For B2PN (P3m1) I look for the share of P replaced by As at which the maximum zone-centre vibration frequency comes to 975.4 cm⁻¹, within 3.0 cm⁻¹, using GFN1-xTB calculations in tblite. For this question I work with the settings 0, 33.3, 66.7 and 100 % only, because those are the ones at which a run can be done.

Starting at 100 %, I find 918.4 cm⁻¹. My first run used a setting at one end of the range, and the value came out too low. That leaves settings on one side only, so I try 66.7 % next, which gives 937.7 cm⁻¹. A linear estimate based on the last two runs points to about 2 %. At 0 %, the nearest available setting, the result is 975.2 cm⁻¹. That is within the tolerance, so I stop here.